The aim is to find the biaxial strain in the (11-20) plane at which the band gap of ZnCdSeS (P3m1) reaches 1.13 eV, within 0.02 eV. This is determined by calculations with r2SCAN in VASP. The set of admissible settings is restricted to -1.5, 0, +1.5 and +3 %.

An initial calculation at 0 % yields 1.33 eV. Being above the target, this result calls for a second run to show the direction of change. At +3 %, the value is 0.95 eV. Fitting a straight line to the two most recent runs gives an estimate of about +1.6 %. The nearest setting that can be used is +1.5 %, where the result is 1.14 eV. As this lies within the tolerance, the search terminates here.